The aim is to identify, among 9 crystals that contain arsenic, a crystal whose mean nearest-neighbour distance is 2.279 Å within 0.010 Å. Calculations with MACE-MPA-0+D3(BJ) in MACE are performed on one candidate at a time. The candidates and their known values of the mean atomic mass are presented in the following table.

| candidate | structure | mean atomic mass (u) |
|---|---|---|
| AlGa2In3As3P3 | P31c | 69.0 |
| Ga2SbAs | Pmc2_1 | 84.0 |
| GaIn3Bi2As2 | P-4m2 | 122.7 |
| Be2SiGeAs3P | P1 | 46.8 |
| In6AsP5 | Cm | 76.6 |
| Nb2PbAs2O9 | I4/mmm | 49.1 |
| TiZnAs2S8 | C2 | 43.3 |
| Ga3SbAs2 | Imm2 | 80.1 |
| AlGaIn2As4 | Cm | 78.3 |

Among crystals that contain arsenic, previous calculations indicate that a higher mean atomic mass generally accompanies a larger mean nearest-neighbour distance. The search is directed accordingly.

1. The first calculation concerns AlGaIn2As4 and yields a mean nearest-neighbour distance of 2.505 Å.
2. This result is too high, so a crystal with a lower mean atomic mass is taken next: Nb2PbAs2O9, whose mean atomic mass is 49.1 u. It gives 2.016 Å.
3. According to a straight line through the two most recent results, the target corresponds to a mean atomic mass of about 64.8 u. The candidate closest to this value is AlGa2In3As3P3, with 69.0 u, and it produces 2.479 Å.

Taken together with the guiding rule, the results place the mean atomic mass of the desired crystal between 49.1 u and 69.0 u, in keeping with the target of 2.279 Å. No candidate yet to be examined has a mean atomic mass in this range, and the search therefore concluded without a result. Of the crystals computed, AlGa2In3As3P3 came closest, with 2.479 Å.